# Screening crystals that contain actinium for a target bulk modulus

This memo tracks a search over 9 crystals that contain actinium. Target bulk modulus: 21.7 GPa, within 0.8 GPa. Runs use PET-OMat-S in UPET, one crystal at a time.

The candidates and their formation energy, as found in earlier calculations, are as follows.

| candidate | structure | formation energy (eV/atom) |
|---|---|---|
| Ac2ZnHg | Heusler | −0.3540 |
| Ac3Si | P6_3/mmc | −0.0547 |
| Ac3Ge | P6_3/mmc | −0.1602 |
| AcLa3 | Cu3Au type | 0.0093 |
| Ac2ZnGe | Heusler | −0.4229 |
| Ac2ZnPb | Heusler | −0.3586 |
| Ac2ZnSn | Heusler | −0.4505 |
| Ac3La | Cu3Au type | 0.0092 |
| Ac4CdHgGe2 | R-3m | −0.4660 |

In earlier results for crystals that contain actinium, formation energy and bulk modulus mostly move in opposite directions. A higher formation energy points to a lower bulk modulus. The next candidate is picked on that basis. We start with Ac2ZnGe. Result: 44.3 GPa. The result is above target. We move to a higher formation energy and pick Ac3La (0.0092 eV/atom). Result: 23.2 GPa. Too high. We choose AcLa3, with a higher formation energy of 0.0093 eV/atom. It gives 21.3 GPa. That matches the target of 21.7 GPa. This is the crystal sought.